**Target minimum direct gap: a search across crystals that contain silicon**

The aim of this search is a minimum direct gap of 2.6 eV within 0.1 eV among 9 crystals that contain silicon. The minimum direct gap of each candidate was calculated individually with LDA in ABINIT 10.8.3. The crystal structures had been relaxed with PBE before these calculations. The table below gives the known mean atomic mass for every candidate.

```
candidate          mean atomic mass (u)
SiO2 (P4_12_12)                   20.03
SiGeN2O (Cm)                      28.95
Si2N2O (Cmc2_1)                   20.04
Si5SnC6 (P31m)                    27.60
SiC7 (P-43m)                      14.02
ZrSiO4 (P-42_1m)                  30.55
InAgSi2O6 (I-42m)                 37.49
Zr2HfSiO8 (P-4m2)                 43.08
SiGeO4 (P-42_1m)                  27.45
```

Earlier results for crystals that contain silicon show that those with a higher mean atomic mass mostly have a smaller minimum direct gap. I used this to guide the choice of the next candidate.

1. Starting with Si5SnC6, I obtain 2.4 eV.
2. The value is below the target. Moving to a lower mean atomic mass, I calculated Si2N2O, whose mean atomic mass is 20.04 u, and found 4.8 eV.
3. A straight line through the last two results puts the target at a mean atomic mass of about 26.97 u. Of the remaining candidates, SiGeO4 comes nearest (27.45 u), and it gives 2.6 eV.

With this result, the crystal meets the target value 2.6 eV, and no further candidates were needed.